Tuning the volume per atom of TiN (rock salt) by strain along [111] under uniaxial stress

At what strain along [111] under uniaxial stress is the volume per atom of TiN (rock salt) equal to 9.461 Å³, within 0.008 Å³? TPSS calculations in VASP 6.6.1 give the answer. The available settings are -3.6, -2.4, -1.2 and 0 %, and no others can be run.

Starting at −3.6 % gives 9.407 Å³. The current value is too low. It is known that stretching a crystal usually gives it more volume. This points to −1.2 %, and the run there gives 9.509 Å³. A straight line through the last two runs reaches the target at about −2.3 %. The nearest available setting is −2.4 %, which gives 9.457 Å³. Close enough to the target. Search finished after three runs.